The question here is which of the 11 crystals of space group C2 comes to a band gap of 3.5 eV, to within 0.1 eV. Calculations are done one candidate at a time, with PBE+D3 in VASP. Structures were taken as relaxed with PBEsol prior to the calculations reported here.

Known values of mean atomic mass for all candidates:

| candidate | mean atomic mass (u) |
|---|---|
| Si3SnO8 | 28 |
| Ge3SnO8 | 39 |
| Al3Ga2P5 | 38 |
| La4SeSO12 | 48 |
| Si2GeSnO8 | 31 |
| Al3Ga2As5 | 60 |
| Al3Ga2Sb5 | 83 |
| Sn9Pb | 128 |
| In9Pb | 124 |
| Si2GeO6 | 25 |
| Si9Pb | 46 |

The choice was guided by earlier results for crystals of space group C2: where the mean atomic mass is higher, the band gap is mostly smaller. First candidate: Al3Ga2P5, 1.6 eV. To bring the value up, a candidate with a lower mean atomic mass is needed. Si3SnO8, whose mean atomic mass is 28 u, gives 3.6 eV. This crystal is therefore the one sought, and the search ends here.